Progress on screening crystals that contain palladium by net spin moment per atom

The aim here is to find, among 17 crystals that contain palladium, one with a net spin moment per atom of 1.053 μB to within 0.060 μB. Each candidate gets its own PBEsol calculation in FLEUR, one after the other. All geometries come from an earlier relaxation with PBE. Here is the density of states near the Fermi level of every candidate, as found in earlier calculations.

```
candidate    structure  DOS within 0.2 eV of the Fermi level (states/eV per atom)
Co3Pd       Cu3Au type                                                      1.156
MnFeCoPd          P4mm                                                      1.008
MnCoNi3Pd3       P-4m2                                                      1.107
Fe3CoNiPd         P4mm                                                      1.116
Co3Pd            P-6m2                                                      1.045
Ni5Pd3          I4/mmm                                                      1.679
MnFePd2          I-4m2                                                      0.738
Co3Ni3Pd2           Pm                                                      1.276
Fe2Co2NiPd      P4/mmm                                                      0.920
VPd3        Cu3Au type                                                      1.208
SmZn2Pd2        I4/mmm                                                      2.208
FeNiPdPt          Pmmm                                                      0.840
Fe3Co2Pd        P4/mmm                                                      0.688
Fe3PdN           Pm-3m                                                      0.848
SmGa2Pd2        I4/mmm                                                      2.336
Fe4Pd             R-3m                                                      0.917
FeCoNiPd          P4mm                                                      0.974
```

Among crystals that contain palladium, a higher density of states near the Fermi level has mostly gone with a smaller net spin moment per atom in earlier results, so that is our guide here.

First up is Ni5Pd3, with a net spin moment per atom of 0.583 μB.

That is too low, so we moved to a crystal with a lower density of states near the Fermi level: Co3Ni3Pd2, at 1.276 states/eV per atom. It gives 1.031 μB.

The search ends with Co3Ni3Pd2, whose result of 1.031 μB meets the target. In all, it needed two runs.